## Finding the share of Sc replaced by Zr that gives ScN (rock salt) a target lattice parameter a

We want the share of Sc replaced by Zr at which ScN (rock salt) has a lattice parameter a of 4.4802 Å, give or take 0.0008 Å. The runs below use PBEsol in VASP 6.6.1. The choice is limited to 0, 6.25, 12.5 and 25 %, so any answer has to be one of those.

Starting at 25 %, the run gives 4.4894 Å.

Too high on the first try, and that try was already at one end of the range. So the remaining candidates all lie on one side, and the next run uses 12.5 %, giving 4.4806 Å. This is within tolerance. The answer is 12.5 %, giving 4.4806 Å, found after two runs.